At which thickness of a film with (110) faces does the mean nearest-neighbour distance of ZnTe (zinc blende) come to 2.6075 Å, within 0.0010 Å? The question was answered with PET-OMAD-S calculations carried out in UPET 0.3.1. Runs are available at 6.4, 10.7, 15 and 19.3 Å and at no other settings, which means the setting in question can only be one of these.

The initial run is made at 15 Å and gives 2.6022 Å. The result falls short of the target, and a second point is needed to tell which way to move. At 6.4 Å, the value is 2.5874 Å.

The previous step moved away from the target, so the calculation is repeated at 19.3 Å, on the other side, giving 2.6076 Å. The result is within the tolerance of the target, which concludes the search.